## Locating the strain along [010] under uniaxial stress at which SnS (Cmcm) attains a target extinction coefficient at 589 nm

For SnS (Cmcm), we seek the strain along [010] under uniaxial stress that yields an extinction coefficient at 589 nm of 1.90 to within 0.01, by means of SCAN calculations in VASP. The crystal structures had previously been relaxed with r2SCAN+rVV10. No settings other than -1.6, -0.8, 0, +0.8 and +1.6 % were included in the calculations.

A first run is performed at −1.6 % and gives 1.94. With the extreme setting yielding an excessive value in the first run, the remaining candidates all lie on a single side. The subsequent calculation at 0 % returns 1.82.

A linear estimate from the two latest runs gives approximately −1.07 %. Running at the nearest available setting, −0.8 %, yields 1.87. Although the results for the adjacent settings −1.6 % and −0.8 % enclose the target of 1.90, neither is sufficiently close. The search therefore ends without a match, the best result being 1.87 for −0.8 %. Interpolating linearly gives an estimate of roughly −1.14 %.